In this exercise we look for the share of Li replaced by Na at which Li2Se (antifluorite) has a maximum zone-centre vibration frequency of 353.59 cm⁻¹, within 10.00 cm⁻¹. The calculations are done with PBE in the unnamed code. We are restricted to the settings 0, 37.5, 50, 87.5 and 100 %, and no other runs can be performed.

At 100 %, the starting point, the result is 221.34 cm⁻¹. With the first setting taken from one end of the range, the value it gives is too low, and so the search can only continue in one direction. Moving on to 50 %, we obtain 323.53 cm⁻¹. The straight line through the two latest runs meets the target at about 35 %. Taking the nearest available setting, 37.5 %, we find 360.30 cm⁻¹. The result lies within the tolerance, and the search for 353.59 cm⁻¹ is complete after three runs.